### Screening crystals of the NiAs type for a wanted elastic constant C11

We have 14 crystals of the NiAs type and want the one whose elastic constant C11 is 206.33 GPa, within 5.00 GPa. Each candidate gets its own PET-OMAD-S calculation in UPET, one after another.

Here is the mean nearest-neighbour distance for each candidate, taken from earlier calculations:

| candidate | mean nearest-neighbour distance (Å) |
|---|---|
| BaO | 2.7237 |
| AlAg | 2.7711 |
| CdSe | 2.8296 |
| PtBi | 2.8066 |
| TiAs | 2.5769 |
| RhBi | 2.7571 |
| ScTe | 2.9077 |
| TiO | 2.1353 |
| NiS | 2.3397 |
| RhTe | 2.7152 |
| PtSn | 2.7298 |
| CoBi | 2.6379 |
| VAs | 2.4745 |
| NiTe | 2.6200 |

Earlier results for crystals of the NiAs type show that a larger mean nearest-neighbour distance mostly goes with a lower elastic constant C11, and we use that to pick the next candidate. The first candidate is TiO, with an elastic constant C11 of 430.96 GPa. The value lies above the target. A crystal with a larger mean nearest-neighbour distance should help, so RhTe (2.7152 Å) is next, giving 179.55 GPa. The linear estimate from the last two results is a mean nearest-neighbour distance of about 2.6534 Å. Of those left, CoBi is nearest, with 2.6379 Å, and it comes out at 171.95 GPa. That went the wrong way: CoBi takes us further from the target, which shows the mean nearest-neighbour distance alone doesn't decide it. We keep going. Since that is too low, TiAs, with a smaller mean nearest-neighbour distance of 2.5769 Å, is next. Result: 168.77 GPa. The result for TiAs moved away from the target, against the rule of thumb, so the mean nearest-neighbour distance isn't the whole story. Still, the search goes on. We're below the target, so we pick VAs, whose mean nearest-neighbour distance of 2.4745 Å is smaller. That gives 203.04 GPa. That matches the target of 206.33 GPa, so this is the crystal the search was after.